The aim is to find which of 13 crystals that contain zirconium has a band gap of 2.36 eV, within 0.10 eV. The band gap is calculated with PBEsol in SIESTA, one candidate at a time.

The candidates, with their known mean atomic mass:

| candidate | mean atomic mass (u) |
|---|---|
| ZrHf2TiO8 (I-4) | 52.01 |
| ZrCo2Si6 (P-3m1) | 41.96 |
| ZrO2 (Pca2_1) | 41.07 |
| ZrHfIn2 (P2_1/m) | 124.84 |
| Zr3TaSi3Ge (Pmm2) | 76.44 |
| ZrHfGe2O8 (P2) | 45.25 |
| BaSrZr2O6 (P4/mmm) | 50.34 |
| Ca2ZrTiO6 (P4/mmm) | 31.52 |
| ZrNiSiGe (Pm) | 62.66 |
| ZrHf2Si2SnO12 (C2) | 45.28 |
| Ca2ZrSnS6 (P2_1/c) | 48.25 |
| MgZrO3 (I4/mcm) | 32.71 |
| Zr5CN4 (R-3m) | 52.42 |

Earlier results for crystals that contain zirconium show that those with a higher mean atomic mass mostly have a smaller band gap, which guides the choice. The first candidate is Zr5CN4, with a band gap of 0.00 eV. To raise the result, MgZrO3 is chosen for its lower mean atomic mass of 32.71 u. It gives 1.99 eV. Since the value falls short of the target, Ca2ZrTiO6 follows, with a lower mean atomic mass (31.52 u) and a result of 2.35 eV. With the target of 2.36 eV met within tolerance, this crystal ends the search. In total, three runs were made.